Among 9 crystals of space group P4/nmm, is there one whose volume per atom comes to 10.99 Å³, within 0.60 Å³? The volume per atom of each candidate is worked out in turn, using PBE in GPAW.

What we do know beforehand is the mean atomic mass of every candidate, as follows.

```
candidate  mean atomic mass (u)
SrIBr                      98.1
LaAuSb2                   144.8
LaPd2Sb2                  119.1
CuBiTeO                   104.0
YPt2Si2                   107.0
LaCuSb2                   111.5
LaAgSb2                   122.6
FeNi                       57.3
ZrTiN2                     41.8
```

The choice is guided by what earlier results show for crystals of space group P4/nmm: those with a higher mean atomic mass mostly also have a larger volume per atom.

First up is CuBiTeO: its volume per atom comes out at 19.96 Å³. The last result is too high. Going to a lower mean atomic mass means FeNi, with 57.3 u, and its result is 11.36 Å³. This is the crystal being sought, so the search ends here.